# Search over pressure for the target density of SrHfO3 (R3m)

This entry tracks a search for the pressure that brings the density of SrHfO3 (R3m) to 7.82 g/cm³, within 0.04 g/cm³, using PBEsol calculations in Quantum ESPRESSO 7.5. Bear in mind that we can only look at 0, 5, 10 and 20 GPa, since those are the settings for which runs can be done here.

At 0 GPa, the starting point, the result is 7.52 g/cm³.

The value so far is too low. Since pressure raises the density, the next setting to try is 5 GPa, which gives 7.74 g/cm³.

The direction was right, but the step fell short. The next run, at 10 GPa, gives 7.94 g/cm³.

No setting reaches the target within the tolerance. The target of 7.82 g/cm³ lies between the results for 5 GPa and 10 GPa, which are neighbours, but neither is close enough. The nearer one is 5 GPa, with 7.74 g/cm³. A straight line between the two results would hit the target at about 7.0 GPa.